The task is to find the share of Ni replaced by Cu that brings the Poisson's ratio of Ni (fcc) to 0.3482, within 0.0020. Each run is a calculation with PET-OMat-S in UPET. Only the settings 0, 25, 50, 75 and 100 % are available for the calculations.

Step 1: run at 50 %. The value is 0.3313. We are below the target. To find the direction, we make a second run at 100 %. It yields 0.3486. The value matches the target within the tolerance. The search is complete after two runs. The exact target of 0.3482 would correspond, by interpolation, to about 98.8 %.